The question here is which of 11 crystals that contain tantalum reaches a shear modulus of 120.1 GPa, within 4.0 GPa. Candidates are calculated one after the other with PET-OMat-S+D3(BJ), using UPET.

The table below lists the volume per atom of each candidate, taken from earlier calculations.

```
candidate	structure	volume per atom (Å³)
ScTaCl8	P2	26.444
TaNbSb2	Cc	20.784
LuTaO4	R-3m	10.873
TaNb2Sb3	Cm	20.786
TaCu3SeS3	R3m	20.115
TaPBr8	P2/m	28.843
TaGaC2	P6_3mc	13.484
TaNbP2	C2	15.540
YTaBr7Cl	P1	32.144
TaAsBr8	P2/m	29.768
TaNb2BiO10	P-4	14.203
```

Among crystals that contain tantalum, earlier results suggest that the shear modulus mostly falls as the volume per atom rises. The search uses this to choose the next candidate. First, TaNb2BiO10 is calculated. Its shear modulus is 28.5 GPa. Too low, so the next choice is LuTaO4, whose volume per atom is smaller (10.873 Å³). The result is 117.7 GPa. This is the crystal that was looked for, found after two runs.